We want the share of Ga replaced by In at which the density of Ga2TeS2 (I4_1md) reaches 4.160 g/cm³, within 0.008 g/cm³. optPBE-vdW calculations in VASP answer this. The runs exist for 0, 25, 50, 75 and 100 %, and for no other settings.

We start at 75 %. The result is 4.246 g/cm³.

Too high. To find the direction we need a second point. At 25 % the result is 4.163 g/cm³.

That is close enough to 4.160 g/cm³, and we stop here after two runs.